GaInO3 (P6_3/mmc): the biaxial strain in the (0001) plane that gives the wanted effective hole mass

Calculations with PBEsol in VASP 6.6.1 are used to find the biaxial strain in the (0001) plane at which GaInO3 (P6_3/mmc) has an effective hole mass of 1.721 mₑ, to within 0.010 mₑ. Calculations are available for -2, 0, +1 and +2 % only.

A first run at 0 % gives 1.570 mₑ. Too low a value is obtained, so a second run is made at +2 % to establish the direction. The result is 1.508 mₑ. The last step went the wrong way, so -2 %, on the other side, is tried next. It gives 1.727 mₑ. The target is thus met within the tolerance after three runs.